The task is to find which of 10 crystals of three elements has a maximum zone-centre phonon frequency without LO shift of 103.45 cm⁻¹, within 10.00 cm⁻¹. The maximum zone-centre phonon frequency without LO shift is calculated for one candidate at a time, with PET-OMat-S in UPET.

Earlier calculations give the volume per atom for every candidate. They are listed below.

```
candidate,structure,volume per atom (Å³)
FeNiP4,P2/m,13.11
GaFe6Sn,P-6m2,13.13
YTlS2,R-3m,26.49
GeBi2Te4,I-4m2,34.22
CdNiS2,R3m,20.43
Al4CuIr5,P4/mmm,13.62
LuYCo4,F-43m,14.94
NbSi5C6,P3m1,11.14
NiIrRu2,P-6m2,13.38
InCu6Sn,Pmm2,15.39
```

Within crystals of three elements, the maximum zone-centre phonon frequency without LO shift is mostly lower where the volume per atom is larger. This rule from earlier results directs the search. Candidate 1 is CdNiS2, with a maximum zone-centre phonon frequency without LO shift of 334.49 cm⁻¹. This is above the target. The next crystal is YTlS2, whose volume per atom of 26.49 Å³ is larger. It gives 257.77 cm⁻¹. The value is above the target. The next candidate should have a larger volume per atom. GeBi2Te4 has 34.22 Å³, and it gives 105.23 cm⁻¹. This value is close enough to the target. No further crystal is checked.